Task: find the share of Cu replaced by Mg at which the distance to the site's neighbours of Al2Cu (I4/mcm) reaches 2.526 Å, within 0.008 Å. Calculations use r2SCAN in the unnamed plane-wave code. Runs can only be made at the following settings: 0, 6.25, 12.5 and 25 %.

A first run at 6.25 % gives a value of 2.653 Å.

The value exceeds the target. To establish which way to go, a run at 0 % follows. It gives 2.525 Å.

This is within tolerance of the target, and the search ends.

Interpolation gives approximately 0.05 % for an exact value of 2.526 Å.